### Finding the right thickness of a film with (11-20) faces for the electron affinity of Al2CO (P-6m2)

In this part we want to find the thickness of a film with (11-20) faces at which the electron affinity of Al2CO (P-6m2) reaches 2.87 eV, within 0.03 eV. To answer this we ran calculations with r2SCAN+rVV10 in VASP. For the crystal structures we relied on a previous relaxation done with r2SCAN. The runs were limited to 3.5, 5.2, 6.9 and 8.6 Å, so no other settings were available to us.

We started at 3.5 Å and got 3.20 eV.

The value from the first run, at the extreme setting, was too high. With only one direction left to go, we moved on to 6.9 Å. This run gave 2.75 eV.

With the target between the values at 3.5 Å and 6.9 Å, the obvious next step is 5.2 Å, which lies in between: 2.87 eV.

This is close enough to 2.87 eV, and we are done after three runs.

For reference, the following table collects every run described above in the order they were done.

\begin{tabular}{lr}
\hline
thickness (Å) & electron affinity (eV) \\
\hline
3.5 & 3.20 \\
6.9 & 2.75 \\
5.2 & 2.87 \\
\hline
\end{tabular}